**Search over biaxial strain in the (0001) plane for the maximum zone-centre phonon frequency without LO shift of PtO2 (CdI2 type)**

This search looks for the biaxial strain in the (0001) plane at which the maximum zone-centre phonon frequency without LO shift of PtO2 (CdI2 type) comes to 533 cm⁻¹, to within 2 cm⁻¹. PBE+D3(BJ) calculations, run in VASP 6.6.1. Runs are possible only at 0, +1.2, +2.4 and +3.6 %.

Run 1: +1.2 %, result 547 cm⁻¹.

The value is above target. To find the direction, a second run at +2.4 % gives 533 cm⁻¹. This result is close enough to 533 cm⁻¹, and the search ends.